Which of the point defects in crystals that contain nitrogen has the wanted change in volume per atom

Calculations with PET-MAD-S 1.6, run in UPET 0.3.1, are used here to find which of 9 point defects in crystals that contain nitrogen has a change in volume per atom of 12.0 %, within a tolerance of 0.4 %, testing one candidate at a time. The table below gives the distance to the site's neighbours for each candidate, taken from earlier calculations.

```
candidate   crystal structure                      defect  mean distance to neighbours (Å)
HfTiCN                    R3m                       25% O                            2.284
VRuN                    I-4m2   O-doped, cell of 30 atoms                            2.141
Zr3HfN4                  R-3m  Sn-doped, cell of 32 atoms                            2.299
HfTi4N5                  R-3m                        5% S                            2.379
Al2Ga3InN6               P3m1  Mg-doped, cell of 36 atoms                            2.087
V2N                     P-31m   C-doped, cell of 27 atoms                            1.995
CuCSN                     R3m  Sb-doped, cell of 32 atoms                            2.078
Hf3CN2                  P-3m1                    16.7% Pb                            2.890
AlGaPN                   Pmm2                      25% Si                            2.341
```

Earlier results for point defects in crystals that contain nitrogen show that those with a larger distance to the site's neighbours mostly have a larger change in volume per atom as well. This trend guides the choice among the candidates.

The first candidate is O-doped VRuN, whose change in volume per atom comes out at 1.0 %. To bring the value up toward the target, we take Hf3CN2 with 16.7% Pb, with a larger distance to the site's neighbours of 2.890 Å. Its result is 12.1 %. That result lies within the tolerance, which makes this crystal the one being sought. The search ends after two runs.